To find the share of S replaced by Se at which MoS2 (single layer) attains a band gap of 1.536 eV, within 0.010 eV, we performed a series of PBE calculations with VASP 6.6.1. Since runs are possible only at 0, 16.7, 50, 83.3 and 100 %, the answer is restricted to these values.

The search started from 83.3 %, which gives a value of 1.488 eV. The result lies below the target. Because one run alone does not indicate the direction of change, we carried out a second calculation at 100 %, which yields 1.450 eV. From a linear estimate through the previous two runs, the target should lie at about 62 %. The closest setting that can be used is 50 %, and it gives 1.539 eV. This is close enough to the target of 1.536 eV to fall within the tolerance, which ended the search.